The aim is the strain along [11-20] under uniaxial stress at which the transverse strain of ScAlMgO4 (R3m) comes to -0.29 %, within 0.05 %. The runs use PBEsol in VASP 6.6.1. The accessible settings are limited to -1.6, -0.8, +0.8 and +1.6 %.

The first run, at -1.6 %, gives 0.51 %.

The current value is too high, and a crystal that is stretched in one direction usually shrinks across it. This points to +0.8 % as the next setting. It gives -0.26 %.

The result lies close enough to -0.29 %, within the tolerance, and the search is complete.